**Search over biaxial strain in the (0001) plane for the wanted band gap of YScGaN3 (P3m1)**

We want the biaxial strain in the (0001) plane at which the band gap of YScGaN3 (P3m1) comes to 0.79 eV, give or take 0.01 eV, and we are finding it with PBE in FLEUR MaX-R8.1. The available settings are -3, -2, -1 and 0 %, and nothing in between can be run.

The first run, at 0 %, gives 0.86 eV. A value that is too high from the very end of the range narrows things down to one side. Our next run therefore used -2 %, and it returned 0.79 eV. This meets the target of 0.79 eV within the tolerance, and the search is finished.